We wanted to find the pressure at which AgAu4Pd (P-6m2) had a change in volume per atom of −2.40 %, give or take 0.30 %. For that we ran PET-MAD-S 1.6 in UPET. Only the settings 3, 6, 9 and 12 GPa are admissible for the calculations.

We started at 9 GPa and got −6.24 %. The value was below the target, but a single point did not show the direction, so we tried 3 GPa next and got −2.38 %. So we had hit the target within the tolerance and stopped. For exactly −2.40 %, interpolating between the runs gave a setting of about 3.03 GPa.